Matching a target maximum zone-centre phonon frequency without LO shift within a set of crystals of space group P-3m1

We search 11 crystals of space group P-3m1 for a crystal with a maximum zone-centre phonon frequency without LO shift of 424.54 cm⁻¹, accepting deviations up to 20.00 cm⁻¹. Each candidate is calculated separately with PET-OMat-S in UPET. The starting point is the mean nearest-neighbour distance of the candidates, taken from earlier calculations and given in the following table.

```
candidate	mean nearest-neighbour distance (Å)
RuW2	2.6998
MgBe2N2	1.8630
SrSi2Sn2	2.8496
CaCdO2	2.2996
YZn2Si2	2.5580
ZrW2N3	2.1823
Al3NiRh2	2.5519
Ta2NbC3	2.2302
Nb2CN	2.2292
AlAgTe2	2.8983
BeAl2C2	2.0313
```

Among crystals of space group P-3m1, a larger mean nearest-neighbour distance has in earlier results mostly gone together with a lower maximum zone-centre phonon frequency without LO shift. The search uses this to decide which candidate to try.

As the first candidate we take Nb2CN. Its maximum zone-centre phonon frequency without LO shift comes out at 689.54 cm⁻¹. This is too high, so the next candidate should have a larger mean nearest-neighbour distance. We choose YZn2Si2, whose mean nearest-neighbour distance is 2.5580 Å, and obtain 304.46 cm⁻¹. The straight line through the last two results hits the target near 2.4555 Å in mean nearest-neighbour distance. Of the crystals left, Al3NiRh2 is nearest, with 2.5519 Å. It comes out at 321.95 cm⁻¹. To raise the value toward the target, a crystal with a smaller mean nearest-neighbour distance is chosen next: CaCdO2, at 2.2996 Å, which gives 432.47 cm⁻¹. With this value inside the tolerance, the crystal sought has been found, and the search ends after four runs.